It is to be found which of 13 crystals of three elements reaches a volume per atom of 17.987 Å³ to within 0.700 Å³. For this, PBE calculations in the unnamed code are run on one candidate at a time. The mean atomic mass of each candidate is already known and is listed below.

```
candidate  structure  mean atomic mass (u)
Si2SnB3         Imm2                    35
Mg3CdSe4      Pmn2_1                    63
Bi2Te2O3      P6/mmm                   103
Ti5MoSi       P4/mmm                    52
SrAl2O2        P-3m1                    35
LiTaO2          Cmmm                    55
Mg2Cd3O5      I4/mmm                    47
CaSn3Se4       Pm-3m                    89
PdPt2Se3      P4/mmm                   122
Rb3CuAu         P3m1                   103
MnIr3O6        Fm-3m                    73
InCuO         P4/mmm                    65
AlB3P4          P3m1                    23
```

Earlier results for crystals of three elements show that those with a higher mean atomic mass mostly have a larger volume per atom. This trend is used to guide the choice of candidates. A first calculation was made for CaSn3Se4, giving 27.569 Å³. That is too high, so the next candidate should have a lower mean atomic mass: Mg3CdSe4, with a mean atomic mass of 63 u. It gives 27.679 Å³. With Mg3CdSe4, the result moved in the wrong direction, contrary to the rule of thumb. The mean atomic mass alone is evidently not decisive, and the search was carried on. Since the result was too high, Si2SnB3 was chosen next for its lower mean atomic mass of 35 u. A value of 14.715 Å³ was obtained. The linear estimate based on the last two results is a mean atomic mass of about 42 u. Since Mg2Cd3O5, with 47 u, comes nearest among the remaining candidates, it was chosen, and 12.258 Å³ was found. Contrary to the rule of thumb, Mg2Cd3O5 gave a value further from the target, which shows that the mean atomic mass does not decide the matter alone. The search was then continued. To bring the result up, a candidate with a higher mean atomic mass is needed. The next calculation is for LiTaO2, with a mean atomic mass of 55 u, and gives 21.471 Å³. From a straight line through the last two points, the target is expected at a mean atomic mass of about 52 u. The run was made for Ti5MoSi, whose mean atomic mass of 52 u is closest, giving 17.307 Å³. This is the crystal that was looked for, and no further candidates are examined. In total, six runs were required.